Searching among crystals that contain fluorine for a prescribed band gap

To identify which of 13 crystals that contain fluorine reaches a band gap of 4.1 eV within 0.2 eV, the band gap is calculated candidate by candidate with HSE06 as implemented in the unnamed code.

Each candidate's mean atomic mass, already known, is given in the table below.

```
candidate	mean atomic mass (u)
CsCdF3 (cubic perovskite)	60.5
SiF4 (I-43m)	20.8
RbCaF3 (cubic perovskite)	36.5
TlF (Pbcm)	111.7
NiF2 (rutile)	32.2
NaF (zinc blende)	21.0
LiF (zinc blende)	13.0
PbF2 (fluorite)	81.7
NaF (rock salt)	21.0
TlCdF3 (cubic perovskite)	74.8
AgF (CsCl type)	63.4
CsCaF3 (cubic perovskite)	46.0
SrF2 (fluorite)	41.9
```

Earlier results indicate that, within crystals that contain fluorine, the band gap mostly falls as the mean atomic mass rises: those with a higher mean atomic mass have a smaller band gap. The search was directed on this basis.

The search is begun with TlCdF3, giving 5.4 eV. The result lies above the target. Accordingly, PbF2, whose mean atomic mass of 81.7 u is higher, is calculated next and gives 5.8 eV. Contrary to expectation, the calculation of PbF2 moves the result away from the target. The mean atomic mass is thus not all that counts, and the search is continued. To lower the result, a crystal with a higher mean atomic mass is selected: TlF (111.7 u). Its calculation yields 4.2 eV. This crystal meets the target within the tolerance and is thus the one being looked for.